Finding the pressure at which CaMgC2O6 (R-3) reaches a chosen lattice parameter c

For CaMgC2O6 (R-3), we look for the pressure that brings the lattice parameter c to 15.13 Å, allowing a tolerance of 0.05 Å. Each run is a calculation with PBEsol in VASP 6.6.1. We should keep in mind that runs can only be made at the following settings: 0, 4, 8 and 12 GPa.

The first calculation is done at 4 GPa. It gives 15.46 Å. The value so far is too high. Since pressure usually shortens the lattice parameters, the next setting should lie on the side this indicates, and so we take 8 GPa, which gives 15.13 Å. The result is close enough to the target of 15.13 Å, and no further runs are needed.